Question: what biaxial strain in the (001) plane gives Ta (bcc) a density of 16.69 g/cm³, within 0.03 g/cm³? Runs at several settings with PBE in VASP 6.6.1 answer it. Possible runs are restricted to the settings -2, -1, 0, +1 and +2 %.

Run 1 is at 0 %. It gives 16.44 g/cm³. Current value: too low. Because stretching a crystal usually lowers its density, the search moves toward −1 %. Result: 16.58 g/cm³. The linear estimate from the last two runs is about −1.8 %. The nearest setting that can be used is −2 %. It gives 16.70 g/cm³. That is close enough to the target 16.69 g/cm³, and the search ends after three runs.